Among 9 crystals of space group P4/mmm that contain oxygen, one with a maximum zone-centre phonon frequency without LO shift within 20 cm⁻¹ of 353 cm⁻¹ is sought. Calculations are performed with MACE-MPA-0 in MACE for a single candidate at a time. Values of the bulk modulus from earlier calculations are listed below for all candidates.

| candidate | bulk modulus (GPa) |
|---|---|
| WTeO6 | 167 |
| LaMgNO | 100 |
| Ba3ZrHf2O9 | 156 |
| Ba3HfSn2O9 | 141 |
| Sr2TiCrO6 | 158 |
| Na6IClO2 | 29 |
| BaRu2PbO6 | 164 |
| LaHf2AgO6 | 181 |
| Ba2NbSbO6 | 105 |

Since earlier results for crystals of space group P4/mmm that contain oxygen show a higher maximum zone-centre phonon frequency without LO shift mostly where the bulk modulus is higher, the candidates are chosen with this in view.

The first candidate is LaHf2AgO6, with a calculated maximum zone-centre phonon frequency without LO shift of 752 cm⁻¹. The value is above the target. A lower bulk modulus is therefore sought, and LaMgNO (100 GPa) is calculated next, giving 471 cm⁻¹. Since the result is too high, the search moves to a lower bulk modulus. The candidate Na6IClO2, whose bulk modulus is 29 GPa, gives 327 cm⁻¹. On the basis of the results so far and the rule that guided the search, the wanted crystal should have a bulk modulus between 29 GPa and 100 GPa. None of the remaining untried candidates lies in that range, so the search ends here without a match. The closest result was that of Na6IClO2, with 327 cm⁻¹.